### Finding the pressure that gives Zn2TeS (P3m1) a chosen maximum zone-centre phonon frequency without LO shift

I wanted to know at which pressure the maximum zone-centre phonon frequency without LO shift of Zn2TeS (P3m1) reaches 294 cm⁻¹, within 1 cm⁻¹. I answered this with calculations using PET-MAD-S 1.6 in UPET. My runs can be set up at 0, 0.5, 1 and 1.5 GPa and nowhere else.

My first run was at 1 GPa, and the result is 298 cm⁻¹. Since the result is too high and one run cannot show the direction, I ran a second calculation at 1.5 GPa. The result is 302 cm⁻¹.

A straight line through the last two runs reaches the target at about 0.50 GPa. The nearest setting available is 0.5 GPa, which gives 295 cm⁻¹. This is within the tolerance, so I ended the search here.